At which share of Ti replaced by Hf does the formation energy of Ti3NbO8 (C2/m) reach −3.4257 eV/atom, to within 0.0200 eV/atom? Calculations with MACE-MPA-0 in MACE 0.3.16 are used to find out. Calculations can be run only at the following settings: 0, 33.3, 66.7 and 100 %.

The search starts at 0 %. The result there is −3.0383 eV/atom. With the first setting already at the limit of the range and its result too high, every remaining candidate lies on one side. Next in line is 33.3 %, with a result of −3.1607 eV/atom. We are closer but not yet there. A run further on, at 66.7 %, yields −3.2887 eV/atom. The last step helped but did not reach the target. The next run, further along at 100 %, gives −3.4172 eV/atom. Since this is close enough to −3.4257 eV/atom, the search ends at this point.

For reference, the runs are gathered below in the sequence in which they were performed.

| share replaced (%) | formation energy (eV/atom) |
|---|---|
| 0 | −3.0383 |
| 33.3 | −3.1607 |
| 66.7 | −3.2887 |
| 100 | −3.4172 |